At which shear strain between [100] and [010] does the maximum zone-centre phonon frequency without LO shift of InOF (Fddd) come to 611.42 cm⁻¹, within 2.00 cm⁻¹? This was determined from PBEsol calculations in the unnamed plane-wave code. Only the settings 0, +2.25, +4.5 and +6.75 % are accessible in the present set of runs.

The first run, at 0 %, gives 592.39 cm⁻¹. +2.25 % was tried next, because the first run, made at the end of the range of settings, gave a value that was too low and left candidates on one side only. It gave 599.04 cm⁻¹. At +6.75 %, the setting closest to the linear estimate of +6.4 %, the result is 616.03 cm⁻¹. A straight line through the last two runs reaches the target at about +5.5 %. The nearest available setting, +4.5 %, gives 607.36 cm⁻¹. Linear interpolation between the results for the adjacent settings +4.5 % and +6.75 % reaches the target of 611.42 cm⁻¹ at about +5.6 %, but no available setting lies there. Both results fall outside the tolerance, and the closer one, 607.36 cm⁻¹, belongs to +4.5 %.

A full record of the runs, kept in the order of execution, is given in the table below.

```
strain (%)  max. phonon at Γ, no LO shift (cm⁻¹)
0                                         592.39
2.25                                      599.04
6.75                                      616.03
4.5                                       607.36
```